## Searching crystals of space group P3m1 that contain oxygen for a target elastic constant C44

This part records a search among 9 crystals of space group P3m1 that contain oxygen for an elastic constant C44 of 98.8 GPa, within 3.0 GPa. Each candidate was calculated on its own with LDA in VASP 6.6.1. Here are the candidates with their formation energy, as found in earlier calculations:

| candidate | formation energy (eV/atom) |
|---|---|
| Zn2CdO3 | -1.503 |
| Mg2ZnCdO4 | -2.199 |
| MgZn2O3 | -2.136 |
| ZnCdO2 | -1.415 |
| LuYO3 | -4.027 |
| MgZnO2 | -2.356 |
| LaLuO3 | -3.889 |
| CaZrO3 | -3.616 |
| MgZn2CdO4 | -1.882 |

Among crystals of space group P3m1 that contain oxygen, the earlier calculations mostly pair a higher formation energy with a lower elastic constant C44. I applied this rule only to crystals of space group P3m1 that contain oxygen when choosing the next candidate. First I calculated MgZn2O3 and got 37.0 GPa. To bring the value up, I turned to a crystal with a lower formation energy. That was LuYO3, at -4.027 eV/atom, which gave 100.8 GPa. This crystal is the one I was looking for, so the search ends here.